**Searching crystals of space group R3m for a target minimum direct gap**

Among 11 crystals of space group R3m, we look for one with a minimum direct gap of 0.63 eV, to within 0.10 eV. Candidates are calculated one after another with PBEsol+U in VASP 6.6.1. Before these calculations, all structures were relaxed with a different method, PBE. The table below lists the mean atomic mass of every candidate, known beforehand.

| candidate | mean atomic mass (u) |
|---|---|
| Zn3Cd2Te3Se2 | 96.2 |
| ZnAlGaO4 | 32.3 |
| Zn3Cd4Te6Se | 106.5 |
| Ca2Zn3Te3Se2 | 81.7 |
| Zn3Be2Te3Se2 | 75.5 |
| HfSnPb2O6 | 80.8 |
| ScZnGaO4 | 34.9 |
| ZrSnPb2O6 | 72.0 |
| TiSnPb2O6 | 67.7 |
| InGaZnO4 | 44.8 |
| Mg2Zn3Te3Se2 | 78.5 |

Earlier results for crystals of space group R3m show that those with a higher mean atomic mass mostly have a smaller minimum direct gap. This guides the choice of the next candidate.

The calculation for TiSnPb2O6, the first candidate, gives 2.56 eV. The value exceeds the target. A crystal with a higher mean atomic mass is next, Zn3Cd2Te3Se2 with 96.2 u, and it gives 0.17 eV. Too low, so we move to a lower mean atomic mass. For Ca2Zn3Te3Se2, with 81.7 u, the result is 0.62 eV. That meets the tolerance. The search ends here after three runs.